We search 10 crystals of space group Pm for a minimum direct gap of 1.15 eV, within 0.06 eV, running PBEsol in SIESTA for one candidate at a time.

From earlier calculations, the mean nearest-neighbour distance of each candidate is already known:

\begin{tabular}{lr}
\hline
candidate & mean nearest-neighbour distance (Å) \\
\hline
ScAl2InN4 & 1.9523 \\
MgZn2CdS4 & 2.3610 \\
Si3Ge2SnN8 & 1.7886 \\
AlGa2InP4 & 2.3935 \\
Ti3Si3N8 & 1.7872 \\
Zn8Te3Se3S2 & 2.4204 \\
Al2GaInN4 & 1.9287 \\
Si5GeN8 & 1.7480 \\
MgZn2CdSe4 & 2.4833 \\
MgZn2CdTe4 & 2.6718 \\
\hline
\end{tabular}

Earlier results for crystals of space group Pm point to a trend. A larger mean nearest-neighbour distance mostly comes with a smaller minimum direct gap, so we pick candidates accordingly. First up is Si3Ge2SnN8, which gives 2.69 eV. That result is too high, so a crystal with a larger mean nearest-neighbour distance comes next: AlGa2InP4, whose mean nearest-neighbour distance is 2.3935 Å. It gives 1.15 eV. The value is within the tolerance, so the search ends with this crystal after two runs.